For Ta (bcc), the task is to find the shear strain ε_xy at which the shortest interatomic distance comes to 2.815 Å, give or take 0.002 Å. The runs were done with PBEsol in the unnamed plane-wave code. One thing to be aware of is that the setting cannot be varied freely. Runs are possible at 0, +0.29, +0.57, +0.86, +1.14, +1.43, +1.71 and +2 % and at no other values.

The first run, at 0 %, gives 2.843 Å.

Starting at an extreme setting has a useful consequence here: the value was too high, so every remaining candidate lies on the same side. The next run used +0.29 % and returned 2.837 Å.

If the value changed linearly, the target would be reached near +1.35 %. So the next run is at +1.43 %, the nearest setting available, giving 2.816 Å.

Since this is within the tolerance, the search is finished, with three runs in total.